Finding a target minimum direct gap among crystals of three elements

Using VASP with PBEsol, candidates from 12 crystals of three elements are calculated one by one until one has a minimum direct gap of 3.1 eV within 0.1 eV. The volume per atom of each candidate is known from earlier calculations, as listed below.

| candidate | structure | volume per atom (Å³) |
|---|---|---|
| La2ZnO4 | I4/mmm | 13.574 |
| Cd6TeSe5 | R3 | 29.172 |
| LiCu7O4 | P2/m | 12.524 |
| TaNbO5 | Pmm2 | 13.837 |
| K2NiF6 | Fm-3m | 14.560 |
| Be4CdTe5 | I-4m2 | 24.254 |
| Si10GeSn | Cm | 21.276 |
| Zr3HfSe8 | P-43m | 23.174 |
| Si5SnN8 | Pm | 11.339 |
| CaSnO3 | cubic perovskite | 13.024 |
| Mg2AsP7 | P1 | 19.776 |
| LuInO3 | R-3c | 13.771 |

Earlier results for crystals of three elements show that those with a larger volume per atom mostly have a smaller minimum direct gap. This guides the choice.

The first candidate is Cd6TeSe5, and its minimum direct gap comes out as 0.5 eV.

Too low. Turning to a smaller volume per atom, the next candidate is K2NiF6 (14.560 Å³), which gives 1.7 eV.

Since the result falls short of the target, Si5SnN8 follows, with a smaller volume per atom of 11.339 Å³, and yields 3.1 eV.

This crystal is the one sought, matching 3.1 eV. The search ends after three runs.